Which of 16 crystals that contain niobium has a formation energy of -0.9165 eV/atom, within 0.0800 eV/atom? Candidates are calculated one at a time with PBE+D3(BJ) in GPAW 26.7.0. The mean atomic mass of each candidate is already known and is listed below.

\begin{tabular}{lrr}
\hline
candidate & structure & mean atomic mass (u) \\
\hline
ZrHfNbS6 & Cm & 61.66 \\
NbMo3Se7S & P3m1 & 80.47 \\
NbInP2I2 & P2/m & 87.25 \\
NbVSn2Se8 & P2/m & 84.42 \\
NbW3SeS7 & Cm & 78.98 \\
NbO2 & P6\_3/mmc & 41.63 \\
Ti2NbMoS8 & P-6m2 & 45.09 \\
NbMo3SeS7 & P3m1 & 57.01 \\
NbSi2Bi & P6\_3mc & 89.51 \\
NbWMo2S8 & P3m1 & 60.43 \\
Nb2SeS3 & P-3m1 & 60.16 \\
NbWS4 & P-3m1 & 67.50 \\
NbBiTe4 & Pmn2\_1 & 135.38 \\
TaNbMo2O11 & R3m & 42.78 \\
NbGaS4 & P2/m & 48.48 \\
NbW3Te4Se3S & Pm & 118.65 \\
\hline
\end{tabular}

Within crystals that contain niobium, earlier results mostly pair a higher mean atomic mass with a higher formation energy. The selection follows this.

1. NbMo3Se7S is calculated first and gives -0.7545 eV/atom.
2. The result lies above the target, so the search moves to a lower mean atomic mass. NbW3SeS7, at 78.98 u, gives -0.9686 eV/atom.

That matches the target within tolerance, and the search ends with this crystal.